To find the pressure at which the Fermi velocity of NbAl2 (I4/mmm) comes to 4.544 ×10⁵ m/s, give or take 0.010 ×10⁵ m/s, I did a series of PBEsol runs in the unnamed plane-wave code. Runs are possible at 0, 3, 6 and 9 GPa and at no other settings.

Starting at 0 GPa, I get 4.436 ×10⁵ m/s.

Since the starting setting was already an extreme one and the result was too low, I could only move in one direction. The next run, with 3 GPa, gives 4.538 ×10⁵ m/s. The target of 4.544 ×10⁵ m/s is met within the tolerance, and the search stops.